**Worked exercise: searching crystals that contain zirconium for a given volume per atom**

The task is to find, among 10 crystals that contain zirconium, one whose volume per atom is 20.7 Å³ to within 0.2 Å³. Each candidate is calculated in turn with PBE+D3(BJ) in VASP 6.6.1. The mean atomic mass is already known for every candidate, as listed below.

```
candidate    structure  mean atomic mass (u)
ZrHf3Te2Se6         Pm                   113
ZrPtS4            P2/m                    69
SrZrC2I2            Cm                    76
ZrHfTeS3            Cm                    82
ZrHfTaNbS8          Pm                    67
ZrWSe2S2          P3m1                    83
ZrTaW2Se6S2         Pm                    98
ZrW3S8           P-6m2                    75
ZrHf4Se8S2       P-3m1                   100
Zr4Te2Se3S3         Pm                    79
```

We can be guided by a trend seen before in crystals that contain zirconium: those with a higher mean atomic mass mostly have a larger volume per atom.

For the first candidate, ZrHf3Te2Se6, we obtain a volume per atom of 25.6 Å³.

The result is above the target. The next candidate should have a lower mean atomic mass, so we take ZrWSe2S2 (83 u) and obtain 20.6 Å³.

That matches the target of 20.7 Å³, and the search is complete.